Goal: an in-plane stress of −3.07 GPa (tolerance 0.30 GPa) for Ti4Co5Ni (P4/mmm), by adjusting the biaxial strain in the (110) plane. Method: PET-OMat-S in UPET 0.3.1. My runs are restricted to a fixed set of settings, namely -1, -0.5, +0.5 and +1 %.

At +1 %, the first result was 2.73 GPa. At this point the result is too high. I know that more stretching needs more tensile stress, so the next setting to try is −0.5 %. It gave −1.45 GPa. A straight line through the last two runs reaches the target at about −1.08 %. The nearest available setting is −1 %, which gave −2.99 GPa. The result lies within the tolerance of the target, so no further runs are needed.